The task is to find the share of Cu replaced by Cd at which Th2Cu (I4/mcm) has a volume per atom of 27.69 Å³, within 0.20 Å³. The runs use r2SCAN in the unnamed code. The set of possible settings is fixed. It consists of 0, 25, 50, 75 and 100 %.

First run: 100 %, giving 29.79 Å³. The first run used a setting at one end of the range. Its result was too high. Only settings on one side remain. The next run uses 50 % and gives 27.61 Å³. The tolerance is met. The search stops here.